Matching a given band gap among crystals of space group I-42m

Among 11 crystals of space group I-42m, the one with a band gap of 1.4 eV, within 0.2 eV, is sought. Candidates are calculated one after another with HSE06, using VASP. Structural relaxation preceded these calculations and was performed with PBEsol.

The mean atomic mass of each candidate is already known and is listed below.

\begin{tabular}{lr}
\hline
candidate & mean atomic mass (u) \\
\hline
ZrHf2SnO8 & 57.9 \\
ZrHf2TiO8 & 52.0 \\
GaIn3Te4 & 115.6 \\
LaAl2BiO6 & 49.8 \\
NaLiGa2Te4 & 85.0 \\
MgAg2GeS4 & 55.1 \\
Hf3TiO8 & 59.3 \\
Al4SbAs2P & 51.3 \\
CdAg2SnSe4 & 95.3 \\
ZrHf2TiS8 & 62.7 \\
SrCaTi2O6 & 31.9 \\
\hline
\end{tabular}

The choice was guided by a trend found in earlier results for crystals of space group I-42m: where the mean atomic mass is higher, the band gap is mostly smaller.

The first calculation, for Hf3TiO8, yields a band gap of 5.1 eV.

Since the result is too high, GaIn3Te4 is chosen next for its higher mean atomic mass of 115.6 u. Its calculated value is 0.0 eV.

A linear estimate from the last two results places the target near a mean atomic mass of 100.1 u. The closest remaining candidate is CdAg2SnSe4 (95.3 u), which gives 0.7 eV.

The straight line through the two latest results indicates a mean atomic mass of about 75.0 u. Among those left, NaLiGa2Te4, at 85.0 u, is nearest. It yields 1.4 eV.

As the result lies within the tolerance, the search ended with this crystal.